On the biaxial strain in the (0001) plane required for a given maximum zone-centre phonon frequency without LO shift of VB2 (P6/mmm)

This section seeks the biaxial strain in the (0001) plane that brings the maximum zone-centre phonon frequency without LO shift of VB2 (P6/mmm) to 989.8 cm⁻¹ within 6.0 cm⁻¹, using a series of BLYP calculations in SIESTA. The set of settings at which calculations were possible is limited to -3, -2, -1 and 0 %.

The search begins at 0 %, where the value obtained is 866.1 cm⁻¹. A value that is too low at an extreme setting leaves only one direction open. Accordingly, -1 % was examined next, and it gave 910.0 cm⁻¹. A straight line through the preceding two runs meets the target at approximately -2.8 %. Since -3 % is the nearest setting available, the calculation is made there, giving 988.5 cm⁻¹. Since this agrees with the target of 989.8 cm⁻¹ to within the tolerance, the search concludes after three runs.